## Selection of crystals that contain sulfur by band gap

Among 9 crystals that contain sulfur, one is sought whose band gap equals 0.62 eV, to within 0.03 eV. Candidates are calculated one after another with PBEsol+SOC, using GPAW. Structural relaxation preceded these calculations and was performed with PBE+D3(BJ). The candidates and their known values of the mean atomic mass are presented in the following table.

```
candidate	structure	mean atomic mass (u)
Hf4TeSe6S	P3m1	112
ReSeS	R3m	99
HfS2	P6_3mc	81
MoS2	P6_3/mmc	53
Ti4TeSe6S	P3m1	69
SnS2	P6_3mc	61
WSeS	P-3m1	98
PtS2	P6_3mc	86
WMoS4	P-6m2	68
```

Earlier results for crystals that contain sulfur show that those with a higher mean atomic mass mostly have a smaller band gap, and this tendency guides the choice of candidates. The first candidate is HfS2, and its band gap comes out at 0.83 eV. As the result is too high, PtS2 is chosen next, its mean atomic mass of 86 u being higher. It produces 0.60 eV. This crystal is therefore the one sought, and the search concludes.